Choosing biaxial strain in the (100) plane to set the density of In2AsP (I-42d)

Using PBEsol in VASP, I look for the biaxial strain in the (100) plane at which In2AsP (I-42d) reaches a density of 5.166 g/cm³, within 0.005 g/cm³. The settings I can compute are limited to 0, +0.8, +1.6 and +2.4 %.

My first run is at 0 %. It gives 5.204 g/cm³.

Result so far: too high. It is known that stretching a crystal usually lowers its density, which points to +1.6 %. That run gives 5.133 g/cm³.

Fitting a straight line to the last two runs, I expect the target near +0.86 %. The run at +0.8 %, the nearest option, gives 5.168 g/cm³.

It matches the target of 5.166 g/cm³ within the tolerance. Search complete.